This entry records a search for the strain along [010] under uniaxial stress that brings the transverse strain of Mo4TeSe4S3 (Cm) to 0.138 %, with a tolerance of 0.030 %. Each run uses r2SCAN+D3(BJ) in VASP. Results can only be obtained for -1.6, -0.8, +0.8 and +1.6 %.

The initial calculation, at +1.6 %, returns −0.320 %.
At this stage the result is too low. It is known that a crystal that is stretched in one direction usually shrinks across it, so the search moved to +0.8 %, which gave −0.159 %.
A linear estimate from the last two runs puts the target at roughly −0.68 %. The closest setting available is −0.8 %, and it gives 0.155 %.
As this is within the tolerance around the target, the search ends.